To see where the density of TiNiSn (half-Heusler) comes to 7.53 g/cm³ within 0.02 g/cm³, I varied the pressure and calculated each case with PBE in GPAW. Any run I do has to be at one of 0, 2.5, 5 and 7.5 GPa, as no other settings are possible.

My first run, at 0 GPa, gave 7.13 g/cm³. The last result was too low, and since pressure raises the density, 5 GPa was the sensible next setting. That run gave 7.40 g/cm³. A linear estimate from the two latest runs gives about 7.4 GPa. The nearest available setting is 7.5 GPa, and there the result was 7.52 g/cm³. That falls within the tolerance, so I did not need further runs. It took three runs in all.

For reference, this table lists every run from above in the order it was made.

```
pressure (GPa)  density (g/cm³)
0                          7.13
5                          7.40
7.5                        7.52
```